The task is to find, among 9 crystals of three elements, a crystal with a refractive index at 589 nm of 3.202, within 0.070. Each candidate is calculated in turn with r2SCAN+rVV10 in VASP 6.6.1.

Here is the minimum direct gap of each candidate, as found in earlier calculations.

| candidate | minimum direct gap (eV) |
|---|---|
| GePb5O8 (P-1) | 2.727 |
| KCdF3 (cubic perovskite) | 5.620 |
| RbCdF3 (cubic perovskite) | 5.558 |
| Sc2Ge2O5 (P-3m1) | 1.100 |
| Ga2PN (Amm2) | 0.175 |
| PdGeS3 (C2/m) | 1.675 |
| SnPb5O8 (P-1) | 2.994 |
| SiC2N4 (Pn-3m) | 4.801 |
| CsCdF3 (cubic perovskite) | 5.322 |

Earlier results give us a hint for crystals of three elements. Those whose minimum direct gap is larger mostly have a refractive index at 589 nm that is lower, so we pick candidates with that in mind. For Sc2Ge2O5, the first candidate, we obtain 2.736. That is too low, so the next candidate should have a smaller minimum direct gap: Ga2PN, with 0.175 eV. It gives 3.247. This is close enough, so the search ends with this crystal after two runs.